We look for a crystal among 10 tin-doped crystals whose substitution energy is 1.386 eV, to within 0.200 eV. Each candidate is calculated separately with PBE, using VASP.

Earlier calculations already give the distance to the site's neighbours for every candidate. These values are collected in the following table.

| candidate | crystal structure | defect | mean distance to neighbours (Å) |
|---|---|---|---|
| AlInSbAs | R3m | Sn-doped, cell of 28 atoms | 2.7911 |
| Ta | bcc | Sn-doped, cell of 32 atoms | 2.9432 |
| Sc3AlN4 | I4/mmm | Sn-doped, cell of 32 atoms | 2.2474 |
| NiSi2 | fluorite | Sn-doped, cell of 24 atoms | 2.4862 |
| Nb3Ga | Pm-3n | Sn-doped, cell of 32 atoms | 2.9636 |
| GaIn3As2P2 | P-4m2 | Sn-doped, cell of 32 atoms | 2.6936 |
| ZnAlInS4 | R3m | Sn-doped, cell of 28 atoms | 2.7392 |
| Li2TaNbO6 | R3 | Sn-doped, cell of 40 atoms | 2.0778 |
| TaAlO4 | I4_1md | Sn-doped, cell of 36 atoms | 2.0932 |
| Pd4Si3Ge | R3 | Sn-doped, cell of 32 atoms | 2.9210 |

The choice is guided by earlier results for tin-doped crystals. In those, crystals with a larger distance to the site's neighbours mostly show a lower substitution energy. Run 1: Sn-doped Ta, which gives 0.046 eV. Since we are below the target, we move to a smaller distance to the site's neighbours. Sn-doped ZnAlInS4, at 2.7392 Å, gives 0.845 eV. Joining the two latest results by a straight line, we expect the target near a distance to the site's neighbours of 2.6011 Å. We take Sn-doped GaIn3As2P2, whose distance to the site's neighbours of 2.6936 Å is nearest, and obtain 0.909 eV. The value falls short of the target. A candidate with a smaller distance to the site's neighbours is Sn-doped NiSi2 (2.4862 Å), and its result is 1.259 eV. This value matches the target of 1.386 eV, so the crystal is the one sought, and we stop here.